We search among 14 crystals of space group P-6m2 that contain sulfur for one whose density equals 4.61 g/cm³ to within 0.10 g/cm³. Each candidate is calculated in turn, using LDA in the unnamed code. Below, the candidates are listed together with their mean atomic mass, which is already known.

| candidate | mean atomic mass (u) |
|---|---|
| NbW2MoSe4S4 | 83.4 |
| Ga2SeS | 62.6 |
| TiReS4 | 60.4 |
| ReW2MoS8 | 75.5 |
| ReWS4 | 83.0 |
| ZrWS4 | 67.2 |
| ReMoS4 | 68.4 |
| Y2Te2S | 93.0 |
| NbMoSe2S2 | 68.5 |
| NbWMo2S8 | 60.4 |
| ZrMoS4 | 52.6 |
| ZrVS4 | 45.1 |
| Fe2SeS | 55.7 |
| TaMo2SnSe6S2 | 85.8 |

In earlier results for crystals of space group P-6m2 that contain sulfur, a higher mean atomic mass has mostly been accompanied by a higher density. We use this trend to decide which of the candidates to examine.

The first candidate is NbW2MoSe4S4, and its density comes out as 7.50 g/cm³. Being above the target, the result points toward a lower mean atomic mass, so we calculate ZrMoS4 (52.6 u) and find 4.64 g/cm³. With that, the search is over, since this crystal matches the target within the tolerance after two runs.